We sought the biaxial strain in the (001) plane at which the mean nearest-neighbour distance of Fe3CoNi2 (C2/m) reaches 2.481 Å within 0.002 Å, using PBE calculations in the unnamed plane-wave code. Calculations are available only at the following settings: 0, +1, +2 and +3 %.

The first setting, 0 %, gives a value of 2.497 Å. A value above the target at the limiting setting restricted the search to the settings on the opposite side. Accordingly, +1 % was chosen for the second run, and it gave 2.489 Å. A straight line through the last two runs reaches the target at about +2.0 %. The nearest available setting, +2 %, gives 2.477 Å. The search ends without a setting that meets the tolerance. The target of 2.481 Å falls between the results obtained at +1 % and +2 %, which are adjacent among the available settings. The nearest value, 2.477 Å, belongs to +2 %. A straight line between the two results would reach the target at about +1.7 %.